This part of the report searches 10 bismuth-doped crystals for one with a change in volume per atom of 7.83 %, within 0.20 %, and the change in volume per atom of each candidate is calculated in turn with PBEsol in VASP 6.6.1. From earlier calculations, the distance to the site's neighbours is available for every candidate, as shown in the following table.

```
candidate,crystal structure,defect,mean distance to neighbours (Å)
SnPbTeS,R3m,"Bi-doped, cell of 28 atoms",3.0090
Cd2SeS,R3m,"Bi-doped, −3% biaxial strain in the (0001) plane, cell of 28 atoms",2.7850
Ag2F,CdI2 type,"Bi-doped, cell of 27 atoms",2.5226
MgGa2GeN4,Pmm2,"Bi-doped, +2% biaxial strain in the (001) plane, cell of 32 atoms",2.2041
Si5Ge,C2/m,"Bi-doped, cell of 36 atoms",2.6537
Si2Ge3SnN8,Pm,"Bi-doped, cell of 28 atoms",2.1609
Ag3SbS3,R3c,"Bi-doped, cell of 28 atoms",2.6087
TaNbCN,Amm2,"Bi-doped, cell of 24 atoms",2.3348
Si7Ge3Sn2,P3m1,"Bi-doped, cell of 36 atoms",2.6519
SiGe3O8,Cmmm,"Bi-doped, cell of 24 atoms",2.1325
```

Earlier results for bismuth-doped crystals show that those with a larger distance to the site's neighbours mostly have a smaller change in volume per atom, and this trend was used to guide the choice of candidates.

The first candidate is Bi-doped Ag3SbS3, whose change in volume per atom comes out as 0.23 %. As this is too low, a crystal with a smaller distance to the site's neighbours was needed, so Bi-doped SiGe3O8 (distance to the site's neighbours of 2.1325 Å) came next and gave 7.73 %. That is within the tolerance, which identifies this crystal as the one being searched for.